Selecting from films that contain cobalt by maximum atomic spin moment

This record asks which of 14 films that contain cobalt has a maximum atomic spin moment of 1.50 μB, to within 0.07 μB. The maximum atomic spin moment is calculated for one candidate at a time with LDA in VASP 6.6.1. Previous calculations supply the mean nearest-neighbour distance of each candidate, shown in the table that follows.

| candidate | crystal structure | film | mean nearest-neighbour distance (Å) |
|---|---|---|---|
| Fe2Co3Pt(110) | – | 12 Å, Pt at the surface | 2.365 |
| Fe2CoNi2Rh(100) | – | 12 Å, Rh at the surface | 2.401 |
| CoRu3(10-10) | – | 9 Å, Co at the surface | 2.511 |
| TiFe2Co3(110) | – | 12 Å, Ti at the surface | 2.368 |
| CoAg(11-20) | WC type | 7.9 Å | 2.399 |
| FeCo(110) | – | 12 Å, Fe at the surface | 2.362 |
| Fe2CoNi2Pt(100) | – | 12 Å, Pt at the surface | 2.400 |
| AlFe2Co3(110) | – | 12 Å, Al at the surface | 2.348 |
| FeCoRuSi(110) | F-43m | 4.0 Å | 2.369 |
| CoPd(10-10) | P-3m1 | 4.5 Å | 2.414 |
| Fe2CoNi(110) | P4/mmm | 4.0 Å | 2.319 |
| In2CoNi(110) | P4/mmm | 6.5 Å | 2.590 |
| CoIr(11-20) | R-3m | 6.5 Å | 2.459 |
| Li3AlFeCoO6(010) | – | 8 Å, Fe at the surface | 1.885 |

For films that contain cobalt, earlier results link a larger mean nearest-neighbour distance to a smaller maximum atomic spin moment in most cases, so candidates were chosen with this in mind. First candidate: In2CoNi(110), 0.21 μB. To bring the value up, a candidate with a smaller mean nearest-neighbour distance is needed. AlFe2Co3(110), whose mean nearest-neighbour distance is 2.348 Å, gives 2.55 μB. Taking the last two results as points on a straight line places the target at a mean nearest-neighbour distance near 2.457 Å. With 2.459 Å, CoIr(11-20) is the nearest remaining candidate. It gives 1.49 μB. That matches 1.50 μB closely enough, so the search stops after three runs.